# Screening crystals that contain calcium by bulk modulus

A bulk modulus of 49.98 GPa, within 2.00 GPa, is sought among 8 crystals that contain calcium. The bulk modulus of each candidate is obtained separately from a PBEsol calculation in ABINIT 10.8.3. The following table gives, for each candidate, the formation energy obtained in earlier calculations.

\begin{tabular}{lrr}
\hline
candidate & structure & formation energy (eV/atom) \\
\hline
SrCaH4 & P4/mmm & -0.554 \\
CaLiH3 & cubic perovskite & -0.537 \\
CaZn3O4 & P-43m & -1.788 \\
CaPbF4 & R-3m & -3.172 \\
CaH2 & fluorite & -0.580 \\
CaS & rock salt & -2.229 \\
CaIn2Te4 & I-4 & -0.571 \\
Sr5CaBi2N2 & I4/mmm & -0.989 \\
\hline
\end{tabular}

Within crystals that contain calcium, previous results suggest that a higher formation energy usually comes with a lower bulk modulus, so the formation energy serves as a guide.

The crystal SrCaH4 comes first, and its bulk modulus turns out to be 40.72 GPa. The value is too low, which points to a lower formation energy. The next choice, Sr5CaBi2N2 at −0.989 eV/atom, yields 49.40 GPa. This meets the target of 49.98 GPa within the tolerance, so this crystal is the match, after two runs.